Which of 11 crystals that contain hafnium has an elastic constant C11 of 165.58 GPa within 10.00 GPa? To answer this, candidates were calculated one after another using PET-MAD-S 1.6 as implemented in UPET.

The table below gives the mean nearest-neighbour distance of each candidate, taken from earlier calculations.

| candidate | structure | mean nearest-neighbour distance (Å) |
|---|---|---|
| HfWN2 | P-6m2 | 2.19 |
| Zr3HfN4 | R-3m | 2.28 |
| Hf2ZnGeP4 | I-4 | 2.43 |
| HfTiAsC | P3m1 | 2.33 |
| SrHfBr2 | P-3m1 | 2.96 |
| ZrHfCN | P4/mmm | 2.31 |
| HfZnP2 | R3m | 2.43 |
| Hf4CN2 | I-4m2 | 2.25 |
| MgHfSi | P6_3/mmc | 2.72 |
| HfNbVN3 | I4mm | 2.11 |
| HfRhSi | P-62m | 2.56 |

For crystals that contain hafnium, earlier calculations indicate that the elastic constant C11 is mostly lower where the mean nearest-neighbour distance is larger. This relation informed the order in which candidates were examined.

The first candidate is ZrHfCN, for which the elastic constant C11 comes out at 399.37 GPa. Being above the target, this result points to a larger mean nearest-neighbour distance. HfRhSi, with 2.56 Å, was therefore calculated next and gives 325.48 GPa. This is too high, so a crystal with a larger mean nearest-neighbour distance was chosen next: MgHfSi, with a mean nearest-neighbour distance of 2.72 Å. It gives 167.14 GPa. Its value matches the target of 165.58 GPa within the tolerance, so this is the crystal being looked for.